For Pd (fcc), the share of Pd replaced by Pt giving a density of 11.62 g/cm³ within 0.50 g/cm³ is located by calculations with SevenNet-0 in SevenNet. Runs can be performed at 0, 25, 50, 75 and 100 %, and at no other setting.

The search starts at 75 %, with a result of 18.36 g/cm³. Too high so far. The direction cannot be inferred from a single run, so the next run is at 25 %, with a result of 13.78 g/cm³. A straight line through the last two runs reaches the target at about 1 %. The nearest available setting is 0 %, which gives 11.42 g/cm³. This lies within the tolerance of the target value, and the search ends here.